Which strain along [001] under uniaxial stress gives BaTiSnPbO6 (P4_2/mmc) a mean nearest-neighbour distance of 2.172 Å, to within 0.001 Å? This is determined by calculations with CHGNet 0.3.0 in the chgnet package. The available settings are -2.4, -1.6, -0.8 and 0 %, and runs at any other setting are not possible.

The search begins at 0 %, which gives 2.177 Å.

Value too high. The correction follows from the fact that stretching a crystal usually moves its atoms apart, so -0.8 % is run next and gives 2.172 Å.

That meets the target of 2.172 Å. Search complete.